The aim here is to find, among 14 films with (001) faces that contain copper, one with a density of states near the Fermi level of 1.07 states/eV per atom to within 0.04 states/eV per atom. Each candidate is calculated in turn using PBEsol in VASP.

Earlier calculations give the mean nearest-neighbour distance of each candidate, as listed below.

```
candidate         crystal structure                     film  mean nearest-neighbour distance (Å)
TiCuSi(001)                       –   9 Å, Si at the surface                                2.532
MgCuAs(001)                  P4/nmm                   18.7 Å                                2.587
AlCu(001)                         –   7 Å, Al at the surface                                2.530
Mg2Al3CdCu2(001)                  –  14 Å, Cd at the surface                                2.558
Co3Cu(001)                        –   8 Å, Cu at the surface                                2.388
NiCu(001)                         –   8 Å, Cu at the surface                                2.394
Al2Cu(001)                     Immm                   12.4 Å                                2.653
Al2CuPt(001)                   P2_1                    9.6 Å                                2.485
Cu2Ag2AuSn(001)                   –  13 Å, Au at the surface                                2.653
Co3Cu2(001)                    C2/m                    7.9 Å                                2.383
CoCu5(001)                     P2/m                   12.4 Å                                2.473
CoCu2(001)                   I4/mmm                   11.0 Å                                2.452
CuSn(001)                         –   7 Å, Sn at the surface                                2.530
Ni2CuAg(001)                      –   8 Å, Ag at the surface                                2.427
```

Looking at earlier results for films with (001) faces that contain copper, a larger mean nearest-neighbour distance usually comes with a lower density of states near the Fermi level. The search makes use of this.

The search opens with Al2Cu(001), and its density of states near the Fermi level is 0.32 states/eV per atom. The value falls short, so we move to Al2CuPt(001), with a smaller mean nearest-neighbour distance of 2.485 Å, and obtain 0.32 states/eV per atom. That is too low, so we turn to a crystal with a smaller mean nearest-neighbour distance: Co3Cu2(001), whose mean nearest-neighbour distance is 2.383 Å. It gives 1.06 states/eV per atom. This crystal fits the target of 1.07 states/eV per atom, which ends the search.